The surface energy of films with (0001) faces that contain nitrogen: a search for a target value

Calculations with PET-OMat-S in UPET 0.3.1 are used to identify which of 10 films with (0001) faces that contain nitrogen reaches a surface energy of 0.79 J/m², within 0.09 J/m², by taking the candidates one at a time. Earlier calculations give the mean nearest-neighbour distance of each candidate, and these values are listed in the table below.

```
candidate      crystal structure    film  mean nearest-neighbour distance (Å)
Si3N4(0001)               P6_3/m   4.3 Å                               1.6746
Ti3N2(0001)                 R-3c   7.2 Å                               1.9974
Sr3AlN3(0001)             P6_3/m   5.3 Å                               2.1728
AlN(0001)               P6_3/mmc  18.8 Å                               1.9135
Sn3N4(0001)               P6_3/m   3.4 Å                               2.0390
Sr3GaN3(0001)             P6_3/m   8.1 Å                               2.2149
Ge3N4(0001)               P6_3/m   7.8 Å                               1.8102
Zr3CN(0001)                  R-3   5.3 Å                               2.1373
Zr3N2(0001)                 R-3c   7.9 Å                               2.1556
Sr3CrN3(0001)             P6_3/m  13.0 Å                               2.1062
```

Since earlier results for films with (0001) faces that contain nitrogen show that a larger mean nearest-neighbour distance mostly goes with a lower surface energy, the mean nearest-neighbour distance of each candidate serves as a guide in choosing which one to try.

Taking Si3N4(0001) first, we obtain 2.82 J/m².

Being above the target, the result points toward a larger mean nearest-neighbour distance, so we calculate Sn3N4(0001) (2.0390 Å) and find 0.79 J/m².

With that, the search is over, since this crystal matches the target within the tolerance after two runs.